This section follows a search through 14 crystals that contain fluorine for a band gap of 1.34 eV, with a tolerance of 0.20 eV, where each candidate was calculated in turn with PBE in GPAW. The geometries were taken from an earlier relaxation with PBEsol.

Known values of the mean atomic mass for all candidates are collected in the following table.

```
candidate         mean atomic mass (u)
Cs2HfF6 (P-3m1)                   62.0
ZnCd2NiF8 (Immm)                  41.7
Au4NF (P-43m)                    136.8
Na3ClF2 (C2/m)                    23.7
KNaF2 (R-3m)                      25.0
K3CoF6 (Fm-3m)                    29.0
K2TiF6 (P-3m1)                    26.7
MgCdNF (P3m1)                     42.4
NbSe2F (P4/mmm)                   67.5
InBiOF5 (C2/m)                    54.3
LiAlPF (P6_3mc)                   21.0
Sc4N3F3 (C2)                      27.9
Na2ClF (P4/mmm)                   25.1
YAg2Te2F (Cmmm)                   96.5
```

The choice of candidates was guided by a trend seen earlier for crystals that contain fluorine: where the mean atomic mass is higher, the band gap is mostly smaller.

The first candidate is InBiOF5, whose band gap comes out as 0.00 eV. As the result falls short of the target, ZnCd2NiF8, with a lower mean atomic mass of 41.7 u, is calculated next and gives 1.46 eV. That matches 1.34 eV within the tolerance, so this crystal is the one being looked for.